The aim was to find the biaxial strain in its plane that brings the band gap of GeSb2Te3Se (single layer) to 0.303 eV, within 0.020 eV. I calculated it with PBE+D2 in Quantum ESPRESSO 7.5. The structures used here were relaxed beforehand with PBEsol. I can only run the calculation at the following settings: 0, +1, +2 and +4 %.

The first run, at 0 %, gives 0.686 eV.

The first run was at an extreme setting and gave a value that was too high. Only settings on one side of it remain, so I continued with +1 %, which gives 0.654 eV.

Not yet far enough, though in the right direction. At +4 % the result is 0.310 eV.

The result meets the target of 0.303 eV within the tolerance, so the search ends after three runs.